At which pressure does TiAlCu2 (Heusler) reach a longitudinal speed of sound of 6.068 km/s, to within 0.040 km/s? This is settled by PBEsol calculations run in VASP 6.6.1. Only 0, 4, 8 and 16 GPa are available as settings for the runs.

Run 1, at 16 GPa, comes out at 6.857 km/s. With the starting run at the edge of the range and its value too high, all remaining candidates lie on one side. Result for 8 GPa: 6.502 km/s. Fitting a straight line to the last pair of runs points to about -1.8 GPa. At 0 GPa, the nearest setting on offer, the result is 6.077 km/s. Close enough to 6.068 km/s. Done after three runs.

Every run mentioned above appears in the table below, in run order.

```
pressure (GPa)  longitudinal speed of sound (km/s)
16                                           6.857
8                                            6.502
0                                            6.077
```